### Identification of a crystal with a specified minimum direct gap among crystals that contain nitrogen

A minimum direct gap of 2.4 eV, within 0.2 eV, is to be found among 12 crystals that contain nitrogen. Calculations with G0W0@PBE in VASP are carried out for one candidate at a time. The structures used here had previously been relaxed with PBE. The mean atomic mass of each candidate is already known and is listed in the table below.

```
candidate,structure,mean atomic mass (u)
InBN2,P-4m2,38.41
LiPN2,I-42d,16.48
Al2GaN3,Immm,27.62
AlB2N3,Cmc2_1,15.10
YAlN2,R-3m,35.98
Li2ZrN2,P-3m1,26.62
HfGaN2F,P-6m2,59.05
ScGaInN3,P3m1,45.25
Sc2GaInN4,P3m1,41.31
ScAl2InN4,P2/m,33.72
Ba2Hf2N3F3,P-4m2,73.07
YGa2N3,P3m1,45.06
```

Among crystals that contain nitrogen, earlier results indicate that the minimum direct gap is mostly smaller where the mean atomic mass is higher. The candidates are selected with this in mind. For the first candidate, AlB2N3, the calculation gives 6.0 eV. Since the value exceeds the target, a candidate with a higher mean atomic mass is chosen, namely HfGaN2F (59.05 u). The calculation yields 2.4 eV. This crystal meets the target of 2.4 eV within the tolerance and is thus the one that was sought. The search required two runs.